# A target density among crystals that contain carbon

The search covers 16 crystals that contain carbon and stops at one whose density is 5.54 g/cm³, within 0.40 g/cm³. Calculations use PBEsol in ABINIT, one candidate per run.

The mean atomic mass of each candidate is already known and is listed below.

| candidate | mean atomic mass (u) |
|---|---|
| V7GeSnC7 (P3m1) | 40 |
| HfTa3C4 (P4/mmm) | 96 |
| Si2CO6 (C2) | 18 |
| Ge2Sn3C (P3m1) | 86 |
| HfAlWC (P-6m2) | 100 |
| GaNi3C (Pm-3m) | 52 |
| Mo2GeC (P-6m2) | 69 |
| Ti3AlC (Pm-3m) | 37 |
| Zr2CN (P3m1) | 52 |
| ZrHf2C3 (P-3m1) | 81 |
| SiGe2C3 (P3m1) | 35 |
| SiGePbC (R3m) | 80 |
| TaNbC2 (R-3m) | 74 |
| HfTi2C2N (P-3m1) | 52 |
| SiC (Pnnm) | 20 |
| HfTaC (P3m1) | 124 |

Among crystals that contain carbon, a higher mean atomic mass mostly goes with a higher density, according to earlier results. This guides the choice of candidates.

Calculation of HfTa3C4 comes first and gives 14.23 g/cm³.

Too high. The next candidate, SiC, has a lower mean atomic mass of 20 u and gives 3.08 g/cm³.

From the last two results, a linear estimate puts the target at about 37 u in mean atomic mass. Among those left, Ti3AlC is nearest at 37 u, and its result is 4.27 g/cm³.

Since the value is below the target, a crystal with a higher mean atomic mass is chosen next. This is GaNi3C, at 52 u, and it gives 8.19 g/cm³.

The linear estimate from the last two results is a mean atomic mass of about 42 u. The closest remaining candidate is V7GeSnC7, with 40 u. It gives 5.32 g/cm³.

This crystal meets the target of 5.54 g/cm³, found after five runs.